**The transverse speed of sound across crystals of space group Pmn2_1: finding a match**

Our goal is a crystal with a transverse speed of sound of 4.03 km/s, within 0.09 km/s, among 10 crystals of space group Pmn2_1. With MACE-MPA-0+D3(BJ) in MACE 0.3.16, we calculate one candidate at a time until we find one.

The following table shows the mean nearest-neighbour distance for each candidate, as obtained in earlier calculations.

```
candidate  mean nearest-neighbour distance (Å)
GaAlSb2                                  2.650
HfSiO4                                   1.860
GaAlAs2                                  2.453
ScTiO3                                   2.075
HfSnO4                                   2.079
ZrGeO4                                   1.956
CdBi2O6                                  2.146
ScInO3                                   2.152
In2SeS                                   2.596
GaAlN2                                   1.909
```

We can guide the search with a trend seen in earlier results for crystals of space group Pmn2_1: where the mean nearest-neighbour distance is larger, the transverse speed of sound is mostly lower.

We begin the search with In2SeS, obtaining a transverse speed of sound of 1.77 km/s. Too low. A crystal with a smaller mean nearest-neighbour distance should bring us closer, so we try ZrGeO4 with 1.956 Å, which gives 4.03 km/s. This is the crystal we wanted, found after two runs.